At which share of Sr replaced by Ca does the lattice parameter c of Sr2HgSn (I4/mmm) reach 7.948 Å, within 0.020 Å? This question is answered by calculations with PET-MAD-S 1.6 in UPET. Each run must use one of the following settings: 0, 25, 50, 75 and 100 %.

We begin at 25 % and obtain 7.911 Å.

Too low so far. To find out which way the value moves, we try 75 % and obtain 7.743 Å.

This is further from the target than before. A run on the opposite side, at 0 %, yields 8.003 Å.

The results for the neighbouring settings 0 % and 25 % enclose the target of 7.948 Å, but both miss the tolerance. Of the two, 25 % is closer, at 7.911 Å. A linear fit between them suggests that the target would be met at about 15 %.